# Volume per atom of ScAl3O6 (Cm) as a function of share of Al replaced by In

Which share of Al replaced by In brings the volume per atom of ScAl3O6 (Cm) to 9.675 Å³, within 0.200 Å³? SCAN calculations in VASP are made at several settings to find out. The available settings are limited to 0, 33.3, 66.7 and 100 %.

At 33.3 %, the first result is 11.034 Å³.

With the result too high and only one run so far, a second is made at 100 %: 12.872 Å³.

The last step went the wrong way, so the next run is on the other side, at 0 %. It gives 9.604 Å³.

This lies within the tolerance of the target, so the search ends.